For ScAl3O6 (R3), the aim is a volume per atom of 9.35 Å³, within 0.01 Å³, and the quantity to be varied is the strain along [0001] under uniaxial stress. The calculations were carried out at the r2SCAN level in the unnamed plane-wave code. Calculations are, however, available only at 0, +1.2, +2.4 and +3.6 %, so the answer must be drawn from these settings alone.

The first run, at 0 %, gives 9.21 Å³. It is known that stretching a crystal usually gives it more volume. As the result obtained so far is too low, the search moves accordingly to +1.2 %, where the value is 9.28 Å³.

A linear estimate from the last two points places the target near +2.4 %, so the next run is at +2.4 %, the closest setting available. It gives 9.35 Å³. This falls within the tolerance, and the search concludes after three runs.